# Locating the biaxial strain in the (001) plane at which CoGe2 (rutile) reaches a target density

The question is which biaxial strain in the (001) plane brings the density of CoGe2 (rutile) to 6.714 g/cm³, within 0.010 g/cm³. Calculations with r2SCAN in the unnamed code answer it. The available settings are limited to 0, +1, +2 and +3 %.

Run 1 at +1 % yields 6.781 g/cm³.

Stretching a crystal usually lowers its density. With the value too high, the next run uses +2 % and gives 6.717 g/cm³. The target is 6.714 g/cm³, and this result is within tolerance. The search ends after two runs.